Among 10 sulfur-doped crystals, a crystal with a substitution energy of 0.7 eV ± 0.1 eV is sought. Candidates are calculated one after another using UPET at the PET-OMAD-S level.

The change in volume per atom of each candidate is known from earlier calculations and is listed below.

\begin{tabular}{lrrr}
\hline
candidate & crystal structure & defect & change in volume (\%) \\
\hline
WMoN2 & P6\_3/mmc & S-doped, cell of 32 atoms & 2.9 \\
Al5AsP4 & R3m & S-doped, cell of 40 atoms & -0.8 \\
Ga3Sb2As & P3m1 & S-doped, +3\% biaxial strain in the (0001) plane, cell of 24 atoms & -1.3 \\
Nb2PC & P6\_3/mmc & S-doped, cell of 32 atoms & 0.1 \\
HgSe & zinc blende & S-doped, cell of 54 atoms & -0.5 \\
Hf2CN & C2 & S-doped, cell of 36 atoms & 2.2 \\
ZnCu2SiTe4 & I-42m & S-doped, cell of 32 atoms & -2.4 \\
CaCuP & P6\_3/mmc & S-doped, cell of 24 atoms & -0.1 \\
InSb & Cmcm & S-doped, cell of 24 atoms & -0.7 \\
Ga3As2P & Imm2 & S-doped, cell of 30 atoms & 0.3 \\
\hline
\end{tabular}

Among sulfur-doped crystals, a larger change in volume per atom has mostly been found together with a higher substitution energy in earlier results, and the search is guided accordingly. A first calculation for S-doped Al5AsP4 gave a substitution energy of −1.1 eV. To bring the value up, the next pick had a larger change in volume per atom. It was S-doped Hf2CN, whose change in volume per atom was 2.2 %, and the result was 0.6 eV. This crystal reproduces 0.7 eV within the tolerance and is therefore the one that was looked for.